**Screening crystals that contain selenium by band gap**

Which of 13 crystals that contain selenium reaches a band gap of 3.6 eV, within 0.1 eV, is settled by calculation. With HSE03 in VASP, the candidates are treated one at a time. Before these calculations were made, the structures were relaxed with PBEsol, a different method.

For every candidate the mean atomic mass is already known, and the table below lists it.

```
candidate	mean atomic mass (u)
HgPbTeSe (R3m)	153.6
Hg4Te3Se (P-4m2)	158.0
Mg2CrSeO8 (Amm2)	25.6
ZnCu2SiSe4 (I-42m)	67.1
ZnHgSe2 (P3m1)	106.0
IrSe2 (Pa-3)	116.7
Cd4Te3Se (P-4m2)	113.9
Zn4Te3Se (P-4m2)	90.4
Zn2TeSe (R3m)	84.3
Zn2Cd2SeS3 (P3m1)	66.3
ZnGaInSe4 (I-4)	80.8
AlCuSe2 (I-42d)	62.1
Mg2SeS (P-4m2)	39.9
```

The choice is guided by what earlier results show for crystals that contain selenium: a higher mean atomic mass usually comes with a smaller band gap. For ZnCu2SiSe4, the first candidate, the calculation gives a band gap of 1.4 eV. Too low. Following the rule of thumb, we choose Mg2CrSeO8, whose mean atomic mass of 25.6 u is lower, and find 3.6 eV. Since the result is within the tolerance, the search has found its crystal.